YSc6InN8 (C2/m): which pressure gives a change in volume per atom of −4.18 %, to within 0.20 %? Calculations with PBEsol in SIESTA 5.4.2 should answer this. Possible settings for the runs: 3, 6, 9 and 12 GPa only.

First run at 3 GPa: −1.47 %. An end setting was used first and its value is too high. Only one side is left to search, and 6 GPa comes next, with −2.80 %. A straight line through the last two runs reaches the target at about 9.1 GPa. Nearest available setting is 9 GPa, which gives −4.07 %. This is close enough to −4.18 %, so the search ends here, after three runs.